For BN (wurtzite), the strain along [0001] under uniaxial stress is adjusted until the calculated mean nearest-neighbour distance lies within 0.004 Å of 1.536 Å. All runs use PBEsol+D3(BJ) in VASP. Only the settings -3, -1.5, 0, +1.5 and +3 % can be computed.

A first calculation at −1.5 % returns 1.547 Å.

It is known that stretching a crystal usually moves its atoms apart. With the present value too high, the next run uses −3 % and gives 1.527 Å.

None of the available settings gives a result within the tolerance of the target value. The results for −3 % and −1.5 %, which are neighbours, enclose 1.536 Å. The closer one belongs to −3 % and amounts to 1.527 Å. Linear interpolation places the target at about −2.3 %.